Finding a target band gap among crystals of two elements

This entry searches 11 crystals of two elements for a band gap of 2.0 eV, within 0.1 eV. Each candidate is calculated in turn with HSE12s in VASP. r2SCAN+D3(BJ) was used for the preceding structure relaxation. The mean atomic mass of each candidate is already known and listed below.

```json
[
  {"candidate": "PbO (P4/nmm)", "mean atomic mass (u)": 112},
  {"candidate": "Se2C (rutile)", "mean atomic mass (u)": 57},
  {"candidate": "CS2 (rutile)", "mean atomic mass (u)": 25},
  {"candidate": "InSe (P-6m2)", "mean atomic mass (u)": 97},
  {"candidate": "SiSe2 (Ibam)", "mean atomic mass (u)": 62},
  {"candidate": "HfTe2 (CdI2 type)", "mean atomic mass (u)": 145},
  {"candidate": "SiTe2 (Ibam)", "mean atomic mass (u)": 94},
  {"candidate": "Te2C (rutile)", "mean atomic mass (u)": 89},
  {"candidate": "In2Se3 (P-3m1)", "mean atomic mass (u)": 93},
  {"candidate": "GaTe (NiAs type)", "mean atomic mass (u)": 99},
  {"candidate": "GaSe (P-6m2)", "mean atomic mass (u)": 74}
]
```

Within crystals of two elements, the band gap is mostly smaller where the mean atomic mass is higher. Earlier results show this trend. It guides which candidate comes next.

Starting with In2Se3 gives 0.6 eV.

The result is below the target. The next candidate should have a lower mean atomic mass. SiSe2, at 62 u, gives 2.6 eV.

A linear estimate from the last two results gives a mean atomic mass of about 71 u. The closest remaining candidate is GaSe, at 74 u. The result is 1.9 eV.

The search ends with this crystal, after three runs. Its result is within the tolerance.